# Which biaxial strain in the (0001) plane brings KNaI2 (R-3m) to the desired strain normal to the plane

For KNaI2 (R-3m), the aim was to find the biaxial strain in the (0001) plane at which the strain normal to the plane reaches -1.391 %, to within 0.300 %. The calculations were made with PBEsol in VASP 6.6.1. The calculations can only be carried out at -3, -1.5, +1.5 and +3 %, so the answer is limited to these settings.

At -1.5 %, the first calculation gave 1.505 %. It is known that a crystal that is stretched in a plane usually gets thinner across it. As the value was too high, the next run used +1.5 %, and the result was -1.543 %. As this is within the tolerance, no further runs were needed. The search took two runs in total.